**Target band gap of ZrHf2Ti2S10 (single layer): search over strain along the line at right angles to a shortest lattice vector under uniaxial stress**

The band gap of ZrHf2Ti2S10 (single layer) is to reach 0.490 eV, within 0.004 eV, by choice of the strain along the line at right angles to a shortest lattice vector under uniaxial stress. Runs use PBEsol in GPAW. Runs are possible only at the following settings: -1, -0.5, 0, +0.5 and +1 %.

At 0 % the result is 0.525 eV. Too high. With one run the direction is unknown, so a second run is made at −0.5 %: 0.491 eV. This meets the target within the tolerance. The search ends after two runs.